The task was to find the pressure that brought the minimum direct gap of AgCl (rock salt) to 3.66 eV, within 0.01 eV. Calculations were done with r2SCAN in GPAW 26.7.0. The search was limited to the settings for which runs were possible, namely 0, 0.5, 1, 1.5 and 2 GPa.

At 0 GPa, the first result was 3.54 eV.

Because the first run, at an extreme setting, already gave a value that was too low, the search could only move in one direction. 1 GPa came next and gave 3.60 eV.

From a straight line through the last two points, the target lay at about 2.00 GPa. The run at 2 GPa, the nearest setting, gave 3.66 eV.

This was within the tolerance, and the search ended after three runs.